A wanted lattice parameter c for MgZnTe2 (P3m1) by adjusting the share of Zn replaced by Cd

The question is which share of Zn replaced by Cd gives MgZnTe2 (P3m1) a lattice parameter c of 7.46 Å, with a tolerance of 0.01 Å. PET-OMat-S calculations in UPET settle it. The choice is limited to 0, 33.3, 66.7 and 100 %, since calculations are possible at these settings and at no others.

A first run at 33.3 % yields 7.44 Å. That is too low, and one run does not show which way to go, so a second run follows at 100 %. It gives 7.57 Å. Since the target falls between the results at 33.3 % and 100 %, the next run is at 66.7 %, between them. It gives 7.50 Å. Between the adjacent settings 33.3 % and 66.7 % the result crosses 7.46 Å, but neither lands within the tolerance, so no available setting fits. The nearest result is 7.44 Å, from 33.3 %. A straight line through both results meets the target at roughly 44 %.